Finding the wanted maximum zone-centre phonon frequency without LO shift among crystals that contain sulfur

The task is to find, among 12 crystals that contain sulfur, one whose maximum zone-centre phonon frequency without LO shift is 236 cm⁻¹, within 8 cm⁻¹. I calculate candidates one by one with r2SCAN+D3(BJ) in the unnamed plane-wave code. For each candidate, the mean atomic mass is already known. The table gives it.

| candidate | structure | mean atomic mass (u) |
|---|---|---|
| WMoSe2S2 | P-6m2 | 83.64 |
| Al4TeSeS2 | P3m1 | 47.33 |
| ZrSnS4 | P2/m | 56.36 |
| In4Te2SeS | P3m1 | 103.19 |
| H3C3S | P2_1/c | 10.16 |
| In2S3 | Cmc2_1 | 65.16 |
| Zn4CdSe4S | Imm2 | 72.19 |
| TaS2 | R3m | 81.69 |
| CuAg2PS4 | I-4 | 54.81 |
| ZrSnS4 | P-3m1 | 56.36 |
| Sn3SeS5 | R3 | 66.16 |
| W2Mo2Se3S5 | P3m1 | 79.73 |

For crystals that contain sulfur, earlier results show the maximum zone-centre phonon frequency without LO shift mostly falling as the mean atomic mass rises. I use this to pick the next candidate.

1. The first candidate is Zn4CdSe4S, with a maximum zone-centre phonon frequency without LO shift of 301 cm⁻¹.
2. Too high, so I move to a higher mean atomic mass. W2Mo2Se3S5 has 79.73 u and comes out at 450 cm⁻¹.
3. W2Mo2Se3S5 goes the wrong way, contrary to the rule of thumb. The mean atomic mass alone does not decide the result. Since the result lies above the target, I pick WMoSe2S2, whose mean atomic mass is higher at 83.64 u. It gives 463 cm⁻¹.
4. Against the rule of thumb, WMoSe2S2 takes me further from the target. Clearly more than the mean atomic mass matters. Since the result lies above the target, I pick In4Te2SeS, whose mean atomic mass is higher at 103.19 u. It gives 237 cm⁻¹.

It falls within the tolerance, so this crystal is the one, found after four runs.